The search covers 11 crystals of three elements, with a target density of 11.73 g/cm³ and a tolerance of 0.30 g/cm³. The density of one candidate at a time is calculated with TM in VASP. Known values of mean atomic mass for all candidates are given below.

<table>
<tr><th>candidate</th><th>mean atomic mass (u)</th></tr>
<tr><td>LiInO2 (R-3m)</td><td>38.4</td></tr>
<tr><td>Li2SiTe3 (Imm2)</td><td>70.8</td></tr>
<tr><td>Hf3SiO8 (Immm)</td><td>57.6</td></tr>
<tr><td>LiAlC (half-Heusler)</td><td>15.3</td></tr>
<tr><td>HfTaIr6 (Fm-3m)</td><td>189.1</td></tr>
<tr><td>NbPtMo2 (P4/mmm)</td><td>120.0</td></tr>
<tr><td>ZrGeO3 (cubic perovskite)</td><td>42.4</td></tr>
<tr><td>AlAgO2 (R-3m)</td><td>41.7</td></tr>
<tr><td>Ta2VN3 (R32)</td><td>75.8</td></tr>
<tr><td>Y3ZnN (Pm-3m)</td><td>69.2</td></tr>
<tr><td>Hf2InC (P6_3/mmc)</td><td>121.0</td></tr>
</table>

Earlier results for crystals of three elements show that a higher mean atomic mass mostly comes with a higher density. This trend guides the choice of candidates. The first candidate is Y3ZnN, with a calculated density of 5.37 g/cm³. Too low. Moving to a higher mean atomic mass, the next candidate is Hf2InC (121.0 u), with a result of 11.64 g/cm³. The search ends here, since this crystal meets the target within the tolerance.